# Search among crystals of four elements for a given minimum direct gap

Among 12 crystals of four elements, one with a minimum direct gap of 1.20 eV, within 0.20 eV, is sought. Each candidate gets its own LDA calculation in GPAW. Each candidate and its volume per atom, computed earlier:

| candidate | structure | volume per atom (Å³) |
|---|---|---|
| RbKSn2O3 | R-3m | 20.6 |
| AlGaBAs3 | P3m1 | 19.3 |
| MgHfB2O6 | R-3 | 9.5 |
| W2TeSe2S | P3m1 | 19.8 |
| PdPtSe2S2 | P2_1/c | 19.8 |
| InCdS2Cl | P2/m | 22.3 |
| LiIn2AgTe4 | I-4 | 31.2 |
| AlSbTeSe2 | R3m | 24.6 |
| BaTiSO2 | P4/mmm | 15.5 |
| W3MoSe7S | P3m1 | 19.1 |
| TaAlSi2O8 | I-4m2 | 9.6 |
| Al2GaInN4 | I-4 | 11.6 |

Among crystals of four elements, a larger volume per atom has mostly gone with a smaller minimum direct gap in earlier results, so that guides which candidate to try.

The first candidate is TaAlSi2O8. Its minimum direct gap comes out as 4.41 eV.

That is too high, so the next candidate should have a larger volume per atom: InCdS2Cl, with 22.3 Å³, which gives 0.76 eV.

Following a straight line through the last two results, a volume per atom of about 20.8 Å³ should fit. RbKSn2O3, with 20.6 Å³, is the nearest remaining and gives 0.81 eV.

That is below the target, so the next candidate should have a smaller volume per atom: W3MoSe7S, whose volume per atom is 19.1 Å³. It gives 1.27 eV.

This is the crystal sought, and the search ends.